### Finding the biaxial strain in the (10-10) plane that gives SiC (P6_3mc) a chosen strain normal to the plane

Calculations with PBEsol+D3(BJ) in VASP seek the biaxial strain in the (10-10) plane at which the strain normal to the plane of SiC (P6_3mc) equals 0.17 %, within 0.04 %. Runs can be made at -1, -0.5, +0.5 and +1 % only.

At +0.5 %, the first result is -0.18 %. The result so far was too low. Since a crystal that is stretched in a plane usually gets thinner across it, the next run used -1 %. It gave 0.37 %. A linear estimate from the last two runs puts the target near -0.45 %. The closest setting is -0.5 %, which gives 0.18 %. The target is reached at -0.5 %, with 0.18 %.